Finding the pressure that gives SrO (rock salt) a target minimum direct gap

Using AM05 in Quantum ESPRESSO, we looked for the pressure at which the minimum direct gap of SrO (rock salt) equals 3.09 eV to within 0.01 eV. Because runs can only be done at 0, 4, 8, 12 and 16 GPa, the question has to be settled at one of these settings.

At 0 GPa, the first calculation yields 3.34 eV.

Since the extreme setting we began with gave a value that was too high, the search could only proceed in one direction. Running 4 GPa next gave 3.27 eV.

A linear estimate based on the last two runs suggests about 14.3 GPa, so the next run is at 16 GPa, which comes out at 3.08 eV.

This lies within the tolerance of the target, so the search ends here, after three runs.